### Screening crystals of space group Pnnm for a particular band gap on the k-point mesh

The task is to find, among 12 crystals of space group Pnnm, one whose band gap on the k-point mesh equals 1.0 eV to within 0.1 eV. Candidates are calculated one after another with PBE+U, using VASP 6.6.1. Zero stands for any gap under 0.1 eV.

The candidates are listed below together with their mean atomic mass, which is known beforehand.

```
candidate    mean atomic mass (u)
K3YNi2O6                     35.0
Rb2Co6O7                     42.4
K2Zn4Co2O7                   38.0
K3VB2O6                      23.8
Li4MnB2O6                    15.4
Eu3Ag8Sn3                   119.6
GdHo2Al2                    108.2
K3YMn2O6                     34.3
Gd3Pt8Sn3                   170.6
Gd4Se3N2                     99.3
Al2Ni3O6                     29.6
CaGd2Au7Si4                 131.8
```

In crystals of space group Pnnm, as earlier calculations show, a higher mean atomic mass mostly coincides with a smaller band gap on the k-point mesh. The search takes this tendency as its guide.

Calculated first, Eu3Ag8Sn3 has a band gap on the k-point mesh of 0.0 eV.

The last result lies below the target, which points to a crystal with a lower mean atomic mass. Gd4Se3N2, at 99.3 u, produces 1.0 eV.

That matches the target of 1.0 eV, so this crystal is the one being looked for.